# Selecting from films that contain molybdenum by ionisation energy

Sought here is a crystal among 10 films that contain molybdenum with an ionisation energy of 6.49 eV, within 0.10 eV. Values come from PBEsol in Quantum ESPRESSO, one candidate at a time.

Each candidate's band gap, known from earlier calculations, is shown in the table.

```
candidate,crystal structure,film,band gap (eV)
CaMoO4(001),–,"8 Å, O at the surface",3.35
TlMo3Te3(0001),P6_3/m,9.1 Å,0.18
Ba3MoO6(010),C2/m,6.0 Å,2.66
MoO2(111),–,"8 Å, O at the surface",0.16
MoPbO4(001),I4_1/a,6.0 Å,3.01
KMo3Te3(0001),P6_3/m,9.1 Å,0.24
Ba2CaMoO6(110),Fm-3m,11.8 Å,2.08
SrMoSnO6(11-20),P312,10.7 Å,1.59
Ca3Mo3Se4O8(001),–,"8 Å, Se at the surface",0.97
HfMoO5(100),Pmn2_1,7.7 Å,2.10
```

The choice is guided by earlier results for films that contain molybdenum: where the band gap is larger, the ionisation energy is mostly higher too.

The first candidate is KMo3Te3(0001), and its ionisation energy comes out as 4.41 eV.

Since the result falls short of the target, HfMoO5(100) follows, with a larger band gap of 2.10 eV, and yields 7.06 eV.

Linear estimate: a band gap near 1.70 eV. The closest remaining candidate is SrMoSnO6(11-20) at 1.59 eV, which yields 6.94 eV.

That is too high, so a crystal with a smaller band gap is next: Ca3Mo3Se4O8(001), whose band gap is 0.97 eV. It gives 5.74 eV.

Search closed without a match. Based on the results so far and the rule guiding the search, the wanted crystal should have a band gap between 0.97 eV and 1.59 eV, but no untried candidate falls in that range. The closest result was that of SrMoSnO6(11-20), at 6.94 eV.